At which strain along [001] under uniaxial stress does HfSnO4 (Cmmm) have a minimum direct gap of 4.815 eV? We accept a deviation of 0.010 eV. The calculations use GLLB-SC in GPAW 26.7.0. We did not relax the structures with the same method. The relaxation was done before, with PBEsol. Pick the setting from this list: -2.4, -1.2, 0, +1.2 and +2.4 %. Other values cannot be run.

The search starts at 0 %, with a result of 4.885 eV. Too high. With only one run, the direction is unknown. So we try -1.2 % next and get 4.943 eV. A straight line through the last two runs reaches the target at about +1.4 %. The nearest available setting is +1.2 %. It gives 4.821 eV. The result is within the tolerance. The search is done.